Among 12 crystals that contain cobalt, a crystal with a longitudinal speed of sound of 3.641 km/s, within 0.100 km/s, is sought. Each longitudinal speed of sound comes from a SevenNet-l3i5 calculation in SevenNet, done one candidate after another. The table below lists the volume per atom of each candidate, taken from earlier calculations.

| candidate | structure | volume per atom (Å³) |
|---|---|---|
| Co2O3 | R-3c | 9.114 |
| Al4CoNi2Cu | Pmmm | 12.229 |
| Co3Ni3Cu2 | P4mm | 11.072 |
| CoNi3Si3Ge | Pm | 12.392 |
| CoAg4PdSn2 | Pm | 17.675 |
| ZnCoPdPt | Pmm2 | 14.267 |
| CoCu5Sn6 | R-3 | 18.809 |
| MnFe3CoPd3 | Pmm2 | 13.534 |
| CoPdSi2 | Pmc2_1 | 13.460 |
| Co2Ni2CuPd3 | Pmm2 | 12.674 |
| Sc2CoRuO6 | C2/m | 11.587 |
| MnCoNi2 | P2/m | 11.063 |

In earlier results for crystals that contain cobalt, crystals with a larger volume per atom mostly show a lower longitudinal speed of sound, and the candidates are chosen accordingly.

1. The search begins with MnCoNi2, which gives 5.541 km/s.
2. Too high. Next comes ZnCoPdPt, whose volume per atom is larger at 14.267 Å³, and it gives 3.908 km/s.
3. CoAg4PdSn2 follows, as its volume per atom of 17.675 Å³ is larger and the last result was too high. The result is 3.652 km/s.

With the target of 3.641 km/s met within the tolerance, this crystal is the one that was looked for.